At what biaxial strain in the (0001) plane is the volume per atom of Al3Ga2As2P3 (R3m) equal to 22.47 Å³, within 0.05 Å³? PBE calculations in VASP 6.6.1 give the answer. Runs are possible only at the following settings: -1.5, -0.75, 0, +0.75 and +1.5 %.

The first run, at 0 %, gives 21.93 Å³.

So far the result is too low. Because stretching a crystal usually gives it more volume, the search moves to +1.5 %, which gives 22.44 Å³.

This meets the target of 22.47 Å³ within the tolerance, and the search ends after two runs.